The question is at which pressure the mean nearest-neighbour distance of BeSe (NiAs type) reaches 2.4123 Å, within 0.0030 Å. I answer it with r2SCAN calculations in the unnamed code. Keep in mind that the setup allows 0, 2, 4, 6 and 8 GPa and nothing else.

The first result, at 2 GPa, is 2.4410 Å. The value so far is too high. Since pressure usually brings the atoms closer together, I move to 6 GPa, which gives 2.4109 Å.

That is within the tolerance, and the search stops here. Interpolating between the runs, exactly 2.4123 Å would come at about 5.81 GPa.